# Reaching a target minimum direct gap for TaNbAg2O6 (R3) by adjusting the biaxial strain in the (0001) plane

Which biaxial strain in the (0001) plane gives TaNbAg2O6 (R3) a minimum direct gap of 1.930 eV? We accept any result within 0.020 eV. To find out, we run PBEsol calculations in VASP. Only the following settings can be chosen for a run: -2, -1, 0, +1 and +2 %.

At 0 %, the first calculation yields 1.723 eV.

We are too low. A single run cannot show the right direction. The second run, at -1 %, gives 1.601 eV.

A linear estimate from the last two runs points to about +1.7 %. We cannot use that exact value. The closest setting is +2 %, and it gives 1.918 eV.

We have hit the target within the tolerance. The search is over.